Which biaxial strain in the (110) plane gives Sr3HfTi2O9 (P4/mmm) the wanted density

I looked for the biaxial strain in the (110) plane at which the density of Sr3HfTi2O9 (P4/mmm) comes to 5.807 g/cm³, within 0.010 g/cm³, using MACE-MPA-0+D3(BJ) in MACE. We can only run the calculations at -1.6, -0.8, 0, +0.8 and +1.6 %.

The first run, at 0 %, gives 5.929 g/cm³. The value so far is too high. Since stretching a crystal usually lowers its density, the next run was +1.6 %, which gave 5.803 g/cm³.

That is within the tolerance of the target, so the search ends here. By interpolation, the exact target of 5.807 g/cm³ lies at about +1.549 %.